Let us find, among 12 crystals that contain selenium, one whose transverse speed of sound is 1.76 km/s within 0.03 km/s. We calculate the candidates one by one with MACE-MPA-0 in MACE.

We start from the mean nearest-neighbour distance of the candidates, which earlier calculations provide:

| candidate | structure | mean nearest-neighbour distance (Å) |
|---|---|---|
| Ba2ZrTiSe6 | Fm-3m | 2.762 |
| BeCdSeS | P3m1 | 2.305 |
| Mg5ZnTeSe3S2 | Pm | 2.519 |
| MgSn3Se4 | Pm-3m | 2.970 |
| Mn3CdSe4 | P3m1 | 2.596 |
| MgZn5TeSe3S2 | Pm | 2.444 |
| ZnCd5Se4S2 | R3 | 2.544 |
| Zn5HgSe3S3 | P3m1 | 2.428 |
| Mg3HgSeS3 | P3m1 | 2.510 |
| Hg2SeS | Cm | 2.632 |
| ZnCdHgSe3 | P3m1 | 2.594 |
| Cd4As2Se | P-6m2 | 2.615 |

Earlier results for crystals that contain selenium show that those with a larger mean nearest-neighbour distance mostly have a lower transverse speed of sound. We use this to guide the choice.

We start with Hg2SeS, which gives 1.33 km/s. Since the result is too low, Zn5HgSe3S3 comes next. Its mean nearest-neighbour distance of 2.428 Å is smaller. The calculation gives 2.23 km/s. The last two results define a straight line that meets the target at a mean nearest-neighbour distance of around 2.535 Å. The nearest remaining crystal is ZnCd5Se4S2 (2.544 Å), which gives 1.76 km/s. The result is close enough, so the search can stop here with this crystal.